## A search among crystals that contain europium for a prescribed volume per atom

For 12 crystals that contain europium, the volume per atom is computed candidate by candidate with PBE+U in VASP until one reaches 24.1 Å³ within 0.4 Å³.

Known values of mean atomic mass for all candidates are as follows.

```
candidate,structure,mean atomic mass (u)
Eu2CoSn2O7,P-42_1m,59.36
EuTlRh,Pnma,153.08
EuPtSb,Pnma,156.27
SrEuSn3,Pnna,119.14
EuAlInO4,C2,51.11
EuCo5As3,Cmcm,74.60
Li2EuGaF7,Imma,33.50
EuAlAu3Ge6,R-3c,109.60
EuSiPbO4,P2_12_12_1,64.46
LiEuErSe3,C2/m,93.85
Eu6Pd6P17,I-43m,71.62
Nd3EuCo3Ge8,Pmm2,89.50
```

Among crystals that contain europium, previous calculations indicate that those with a higher mean atomic mass mostly have a larger volume per atom, which is used to select the next candidate.

The search starts with EuCo5As3: 14.7 Å³. The result is too low. Next is a crystal with a higher mean atomic mass: EuTlRh, with 153.08 u. It gives 24.4 Å³. This crystal meets the criterion. The search ends after two runs.